## A search over crystals that contain tin for a given Young's modulus

The question here is which of 11 crystals that contain tin has a Young's modulus of 92.39 GPa, within 7.00 GPa. The Young's modulus is calculated with SevenNet-0 in SevenNet 0.13.0, one candidate at a time. The table below lists the formation energy for each candidate, taken from earlier calculations.

| candidate | structure | formation energy (eV/atom) |
|---|---|---|
| HfSnO4 | Cmmm | -2.630 |
| Sn6O | P-31m | -0.201 |
| MnRuSn4 | I422 | -0.118 |
| Sn3N4 | P6_3/m | 0.239 |
| Al2SnPbO6 | R3 | -2.090 |
| BaAl2SnO6 | P4/mmm | -2.263 |
| Sr2HfSnO6 | P4/m | -2.846 |
| Zn2CdGeSn2O8 | C2/m | -1.345 |
| Sr2Mn2ZnSn3 | I4mm | -0.132 |
| SnPb2O6 | C2/m | -1.039 |
| BaSn2PbO6 | Pmm2 | -1.821 |

In earlier results for crystals that contain tin, the ones with a higher formation energy were mostly the ones whose Young's modulus was lower, and that guided the order of the search.

The first candidate was MnRuSn4, with a Young's modulus of 38.26 GPa. Too low, so the search moved to a lower formation energy. The next candidate, Zn2CdGeSn2O8 with -1.345 eV/atom, gave 105.97 GPa. From the two latest results, a straight line suggests a formation energy of roughly -1.099 eV/atom. Among the remaining candidates, SnPb2O6 is closest with -1.039 eV/atom. Its result was 93.88 GPa. Since that is close enough to 92.39 GPa, this crystal is the one the search was meant to find, and the search ends after three runs.